To find which of 15 crystals that contain gallium reaches a band gap of 2.293 eV within 0.200 eV, calculations with LAK in VASP 6.6.1 are made candidate by candidate. The crystal structures had been relaxed with r2SCAN before these calculations. Already known for each candidate is the mean atomic mass, given in the following table.

\begin{tabular}{lrr}
\hline
candidate & structure & mean atomic mass (u) \\
\hline
GaInBi2 & R-3m & 150.6 \\
Ga2In3Sb3As2 & R3m & 99.9 \\
GaInN2 & P-6m2 & 53.1 \\
Ga2PbH2 & P-3m1 & 69.7 \\
AlGaIn4Sb2P4 & Cm & 77.0 \\
V4AlGaBi2O16 & P1 & 40.6 \\
Al2GaN3 & C222 & 27.6 \\
Sc5GaN6 & Amm2 & 31.5 \\
AlGaBN3 & P3m1 & 24.9 \\
AlGaSb4N6 & Cm & 55.6 \\
Ga5Pb3 & C222 & 121.3 \\
Ga3SbN2 & R3 & 59.8 \\
AlGaO3 & R32 & 28.9 \\
YAl2Ga3N6 & P-4m2 & 36.3 \\
Sc3GaN4 & C2/m & 32.6 \\
\hline
\end{tabular}

Since earlier results for crystals that contain gallium show a higher mean atomic mass mostly going with a smaller band gap, the candidates are chosen accordingly.

The first candidate is Ga3SbN2, and its band gap comes out as 0.000 eV. Since the result is too low, the next candidate has a lower mean atomic mass. This is AlGaBN3, at 24.9 u, and it gives 3.829 eV. Taking a straight line through the last two results, a mean atomic mass of about 38.9 u should meet the target. This makes V4AlGaBi2O16, at 40.6 u, the next choice, and it gives 2.342 eV. Since this is within the tolerance of the target value, this crystal is the one that was looked for, found after three runs.